### Tuning the volume per atom of CaB6 (Pm-3m) by strain along [001] under uniaxial stress

For CaB6 (Pm-3m), the strain along [001] under uniaxial stress is sought at which the volume per atom equals 9.68 Å³ within a tolerance of 0.01 Å³. The volume per atom is calculated with MACE-MPA-0+D3(BJ) using MACE. Calculations are available only at -2.25, -1.5, -0.75 and 0 %.

A first calculation at −0.75 % yields 9.78 Å³. Stretching a crystal usually gives it more volume, as is known. As the value so far is too high, the search continues with −2.25 %, which produces 9.68 Å³. This meets the target of 9.68 Å³. The search ends at −2.25 %, with 9.68 Å³, after two runs.